Candidates: 10 crystals that contain molybdenum. Target formation energy: -0.22 eV/atom, within 0.04 eV/atom. Method: LDA in GPAW, one candidate at a time.

For every candidate, the mean atomic mass is already known:

| candidate | structure | mean atomic mass (u) |
|---|---|---|
| TaW2Mo | F-43m | 161 |
| NbWMo2S8 | P-6m2 | 60 |
| GaMo3 | Pm-3n | 89 |
| Sr2ZnMoO6 | Fm-3m | 43 |
| WMoN2 | P6_3/mmc | 77 |
| NbMoS4 | P-6m2 | 53 |
| Mo6Si2Ge | P-62m | 78 |
| NbWMo2 | Heusler | 117 |
| AlMo2 | fluorite | 73 |
| ReMoTe4 | P-6m2 | 132 |

Earlier results cover crystals that contain molybdenum. In these, the formation energy is mostly higher where the mean atomic mass is higher. The search uses this as a guide. WMoN2 is calculated first. It gives -0.72 eV/atom. That is too low. The next candidate has a higher mean atomic mass: GaMo3, at 89 u. It gives -0.22 eV/atom. The result matches -0.22 eV/atom. This crystal is the answer.